At which thickness of a film with (10-10) faces does the electron affinity of Rb2SnF6 (P-3m1) reach 2.047 eV, within 0.020 eV? Calculations with PBE in GPAW 26.7.0 answer this. Calculations are available only at the following settings: 5.4, 10.7, 16.1 and 21.4 Å.

Starting at 21.4 Å, the run gives 2.130 eV. Starting at an extreme setting gave a value above the target. The remaining candidates therefore all lie on one side, and 16.1 Å is tried next. The result is 2.091 eV. The last step did not go far enough. At 10.7 Å the result is 2.035 eV. With this value inside the tolerance, no further runs are needed.